Target: a density of 3.958 g/cm³ for ScAlO3 (R32), within 0.007 g/cm³. The biaxial strain in the (10-10) plane is varied. Runs use PBE in Quantum ESPRESSO. Runs are available only at -1.5, -0.75, 0, +0.75 and +1.5 %.

Starting at 0 % gives 3.881 g/cm³. The value is too low, and stretching a crystal usually lowers its density. So -0.75 % comes next. It gives 3.917 g/cm³. By a straight line through the last two results, the target lies near -1.60 %. So the next run is at -1.5 %. It gives 3.954 g/cm³. That is close enough to 3.958 g/cm³. Search done after three runs.